## Matching a wanted formation energy within crystals that contain hafnium

We search 11 crystals that contain hafnium for a formation energy of -0.5517 eV/atom, within 0.0400 eV/atom. Each candidate is calculated in turn with r2SCAN+D3(BJ) in GPAW. The volume per atom of each candidate is known from earlier calculations. The values are listed below.

\begin{tabular}{lrr}
\hline
candidate & structure & volume per atom (Å³) \\
\hline
HfSnTe4 & P2/m & 32.1 \\
HfTiTe2Se2 & P3m1 & 26.2 \\
HfTeSe & P3m1 & 27.9 \\
Hf3NbS8 & P2/m & 21.5 \\
HfSnCl8 & P-1 & 26.7 \\
Hf2NbTe6 & P-31m & 28.9 \\
Zr2Hf3S10 & C2/m & 22.4 \\
HfSnTeS3 & Pm & 25.8 \\
HfTe2 & CdI2 type & 30.6 \\
Hf2TeSeS2 & P3m1 & 24.9 \\
Hf3TiSe8 & C2/m & 24.4 \\
\hline
\end{tabular}

In earlier results for crystals that contain hafnium, the volume per atom and the formation energy mostly rise together. A larger volume per atom thus points to a higher formation energy. This guides the choice. For Hf3TiSe8, the first candidate, the formation energy is -1.4859 eV/atom. This lies below the target. We therefore try HfSnTe4, whose volume per atom is larger, at 32.1 Å³. Its result is -0.5364 eV/atom. This crystal meets the target of -0.5517 eV/atom. No more candidates need testing.